### Searching crystals that contain zinc for a given band gap

The task is to find, among 16 crystals that contain zinc, a crystal whose band gap is 1.974 eV to within 0.090 eV. I run PBE calculations in GPAW for one candidate after another. The crystal structures used here had already been relaxed with PBEsol. I do not need to calculate the mean atomic mass. It is known for all candidates and listed here.

| candidate | structure | mean atomic mass (u) |
|---|---|---|
| ZnAu2GeS4 | I-42m | 83 |
| ZrZn3 | I4/mmm | 72 |
| CaHf2ZnO6 | P4/mmm | 56 |
| ZnCd2Te3 | Imm2 | 112 |
| ZnGa2Se4 | I-4 | 74 |
| ZnSnBi2 | R3m | 151 |
| MnZnAs | P4/nmm | 65 |
| Zn2BeTe3 | Imm2 | 87 |
| Zn3CdS4 | Pm | 55 |
| Zn3Pt3Si2 | Pmmm | 105 |
| ZnCd3Se4 | P3m1 | 90 |
| Mg2ZnCdS4 | Pm | 44 |
| ZnS | P6_3mc | 49 |
| MgZnGeSnO6 | R3 | 38 |
| Zn4SeS3 | Pm | 55 |
| Zn4Te3S | P-43m | 85 |

Among crystals that contain zinc, a higher mean atomic mass mostly goes with a smaller band gap, as earlier results show. This tells me which candidate to try.

The first candidate is MgZnGeSnO6. Its band gap comes out as 2.411 eV. Since the value is too high, I choose a crystal with a higher mean atomic mass, namely ZnS at 49 u. Its result is 2.244 eV. A straight line through the last two results puts the target at a mean atomic mass of about 67 u. Of the crystals left, MnZnAs comes nearest, with 65 u, and it gives 0.000 eV. Too low, so the next candidate should have a lower mean atomic mass. I pick Zn4SeS3, with 55 u, which gives 1.953 eV. That matches the target of 1.974 eV, and I stop after four runs.